# The Young's modulus across crystals that contain niobium: finding a match

In this exercise we look among 12 crystals that contain niobium for one with a Young's modulus of 317.25 GPa, within 10.00 GPa. The Young's modulus is calculated for one candidate at a time with PET-MAD-S 1.6 in UPET 0.3.1.

For every candidate the formation energy is known from earlier calculations, and the table below summarises these values.

| candidate | structure | formation energy (eV/atom) |
|---|---|---|
| NbVC2 | P4/mmm | -0.5747 |
| NbMo3 | Immm | -0.0630 |
| NbAlRu | Amm2 | -0.4078 |
| NbGaS4 | R-3m | -0.5190 |
| TaNbMo2As4 | Pm | -0.4599 |
| NbAl2WN4 | P3m1 | -0.9579 |
| TaNbMo2 | Heusler | -0.1542 |
| Nb6AlPb | Pm-3 | -0.1086 |
| Nb2CuAg | P4mm | 0.1615 |
| Nb4WMo3 | I4/mmm | -0.0677 |
| Ti6NbN7 | R-3m | -1.8720 |
| HfNb4C2N3 | R3m | -1.1295 |

Earlier results for crystals that contain niobium show that those with a higher formation energy mostly have a lower Young's modulus, and we use this to guide the choice of candidates. We begin the search with NbAl2WN4, obtaining a Young's modulus of 300.34 GPa. That falls short of the target, so we move to HfNb4C2N3, which has a lower formation energy of -1.1295 eV/atom. The calculation gives 310.48 GPa. This crystal is therefore the one we were looking for, and the search ends here.